Which crystal has an electron affinity of 3.97 eV, within 0.03 eV? There are 13 films that contain arsenic to choose from. We calculate the electron affinity for one at a time, with r2SCAN in VASP 6.6.1. Structure relaxation was done earlier, with PBE.

The table lists the band gap for each candidate. These values come from earlier calculations.

```
candidate          crystal structure    film  band gap (eV)
Al5As2P3(11-20)                  R3m   7.9 Å            1.6
TiTl2As2S6(10-10)                P-3  11.4 Å            1.2
In5AsP4(100)                   I-4m2   4.2 Å            2.0
AlAs(11-20)                 wurtzite   4.0 Å            2.3
InAs(110)                zinc blende  13.1 Å            0.8
AlGa2As3(11-20)                 P3m1   4.1 Å            2.0
Ga2AsP(11-20)                   P3m1   7.9 Å            1.8
Ga3Sb2As(100)                   Imm2   8.6 Å            0.9
In3SbAsN(11-20)                 P3m1   8.3 Å            0.4
AlIn2As2P(010)                    Cm   4.2 Å            2.1
Al2InSb2As(11-20)               P3m1   4.4 Å            1.8
Ga5As3P2(11-20)                  R3m   8.0 Å            1.4
GaInAsN(11-20)                  P3m1   3.7 Å            1.6
```

Earlier results for films that contain arsenic show that those with a larger band gap mostly have a smaller electron affinity. We use this to choose the next candidate.

1. First we calculate Ga2AsP(11-20). This gives 3.78 eV.
2. The value is below the target. The next candidate should have a smaller band gap. We take Ga5As3P2(11-20), whose band gap is 1.4 eV. The result is 3.96 eV.

So this is the crystal we wanted. The search took two runs.